We determine, with PBEsol in VASP, the biaxial strain in the (100) plane at which Co2AuSn (P4/mmm) attains a density of 12.65 g/cm³ to within 0.03 g/cm³. Calculations are available only at -2, -1, 0, +1 and +2 %.

The run at 0 % returns 12.84 g/cm³.

The value is too high. Since stretching a crystal usually lowers its density, the next setting is +2 %, which gives 12.57 g/cm³.

The linear estimate is about +1.4 %. Its nearest available setting, +1 %, returns 12.70 g/cm³.

Settings +1 % and +2 % are neighbours whose results enclose the target of 12.65 g/cm³. Neither is within tolerance, so no setting qualifies. The closest result, 12.70 g/cm³, comes from +1 %. A linear estimate places the target at about +1.4 %.